A search among crystals of space group I-42m for a given mean nearest-neighbour distance

The question is which of the 10 crystals of space group I-42m reaches a mean nearest-neighbour distance of 2.5149 Å within 0.0200 Å. Each candidate gets its own calculation with optB88-vdW in SIESTA.

Known beforehand is the mean atomic mass of every candidate:

| candidate | mean atomic mass (u) |
|---|---|
| Cu2HgSnSe4 | 95.3 |
| Cu3SbS4 | 55.1 |
| Ca2InAgSe4 | 77.3 |
| CaRu2PbO6 | 54.5 |
| Mg2InCuS4 | 44.4 |
| ScTi2CuO6 | 30.0 |
| ZnCu2SiTe4 | 91.4 |
| Mg2ScCuS4 | 35.7 |
| NaMn2InSe4 | 70.4 |
| SrCaRu2O6 | 42.6 |

Earlier results on crystals of space group I-42m give a trend. Where the mean atomic mass is higher, the mean nearest-neighbour distance is mostly larger. The choice of candidate follows it.

CaRu2PbO6 goes first and gives 2.1043 Å. The result is below the target, so a crystal with a higher mean atomic mass comes next. This is Cu2HgSnSe4, with 95.3 u. Its result is 2.5200 Å. This crystal matches the target. The search ends after two runs.